**A crystal with a wanted Debye temperature among crystals of space group P4/mmm**

Suppose a Debye temperature of 567 K is required, within 10 K. Which of 15 crystals of space group P4/mmm provides it? We calculate candidates one at a time, using MACE with MACE-MPA-0+D3(BJ).

The mean nearest-neighbour distance of each candidate is known from earlier calculations and is listed in the table below.

| candidate | mean nearest-neighbour distance (Å) |
|---|---|
| KLaHf2O6 | 2.21 |
| BaSr2Hf3O9 | 2.23 |
| Ba2ZrSnO6 | 2.26 |
| SrCaHf2O6 | 2.22 |
| NaLaZr2O6 | 2.23 |
| TiPbSeO2 | 2.27 |
| LiAgCl2 | 2.68 |
| Ba3Hf2SnO9 | 2.26 |
| Yb2SO | 2.57 |
| NaLaHf2O6 | 2.20 |
| Sr2HfTiO6 | 2.14 |
| Ba2TiPbO6 | 2.20 |
| CeHfO4 | 2.24 |
| BaTi2SnO6 | 2.15 |
| BaSrTeO | 3.08 |

Earlier results for crystals of space group P4/mmm show that those with a larger mean nearest-neighbour distance mostly have a lower Debye temperature. This guides the choice of the next candidate.

To start, we take Yb2SO, which gives 287 K. Too low, then. Next is BaTi2SnO6, whose mean nearest-neighbour distance of 2.15 Å is smaller, and it yields 546 K. As the value falls short of the target, the next candidate should have a smaller mean nearest-neighbour distance. This is Sr2HfTiO6, at 2.14 Å, which gives 574 K. Since this crystal meets the target, the search is complete after three runs.